This section describes how I searched for the strain along [1-100] under uniaxial stress at which the mean nearest-neighbour distance of W2TeS3 (P3m1) equals 2.457 Å within 0.001 Å, with calculations at the SevenNet-l3i5+D3(BJ) level in SevenNet 0.13.0. Only -3.6, -2.4, -1.2 and 0 % can be used as settings.

I started at 0 %, which gives 2.468 Å. I found the value to be too high. As stretching a crystal usually moves its atoms apart, the next setting to try was -2.4 %, and it gave 2.457 Å. This is within the tolerance of the target, so I stopped the search here.